The strain along [010] under uniaxial stress is varied until the mean nearest-neighbour distance of Al4AsP3 (Amm2) lies within 0.001 Å of 2.380 Å. The mean nearest-neighbour distance is obtained with rSCAN in GPAW. Only the settings -1.2, 0, +1.2 and +2.4 % are available for calculation.

Starting at +1.2 %, the result is 2.385 Å. The last result was too high. The relevant physical fact is that stretching a crystal usually moves its atoms apart. Accordingly, −1.2 % was chosen next. This run gave 2.372 Å.

Drawing a straight line through the last two runs gives about +0.3 %. At 0 %, the nearest available setting, the result is 2.380 Å. The deviation from 2.380 Å is within the tolerance. In total, the search took three runs.